Calculations with LDA in VASP were used to find the share of Ba replaced by Sr giving BaSnO3 (cubic perovskite) a band gap of 1.48 eV, within 0.03 eV. The set of settings was fixed in advance at 0, 33.3, 66.7 and 100 %, so runs could be made at these values only.

The search began at 0 %, which gave 1.13 eV.

After the first run at an extreme setting gave a value that was too low, the search was limited to settings on one side. The result for 66.7 % was 1.46 eV. This was close enough to 1.48 eV, and the search was closed after two runs.